Here the search runs over 12 crystals of space group Immm: the aim is a maximum atomic spin moment of 0.73 μB, within 0.04 μB, and each candidate is calculated on its own with PBE in FLEUR MaX-R8.1. Before any of these values were calculated, the structures were relaxed using PBEsol. Here are the candidates alongside their density of states near the Fermi level, as found in earlier calculations.

| candidate | DOS within 0.2 eV of the Fermi level (states/eV per atom) |
|---|---|
| NbCr4N5 | 0.572 |
| Ni6Pd | 1.576 |
| ZnNi4O5 | 0.434 |
| Ni2Pd | 1.571 |
| Nb2VN3 | 0.574 |
| AlCo2Ir | 1.001 |
| Cr3CN2 | 0.814 |
| VW2N3 | 0.664 |
| CoMo3 | 1.036 |
| CoIr2 | 1.113 |
| AlCo2Rh | 0.962 |
| CoRu3 | 1.382 |

Among crystals of space group Immm, a higher density of states near the Fermi level has usually gone together with a smaller maximum atomic spin moment. That pattern steers the search.

Beginning with CoMo3, we obtain a maximum atomic spin moment of 1.13 μB.

To bring the value down, the next choice has a higher density of states near the Fermi level: CoRu3, at 1.382 states/eV per atom, giving 0.99 μB.

Since the value is above the target, a crystal with a higher density of states near the Fermi level comes next. Ni6Pd, whose density of states near the Fermi level is 1.576 states/eV per atom, yields 0.71 μB.

This crystal is the one the search set out to find.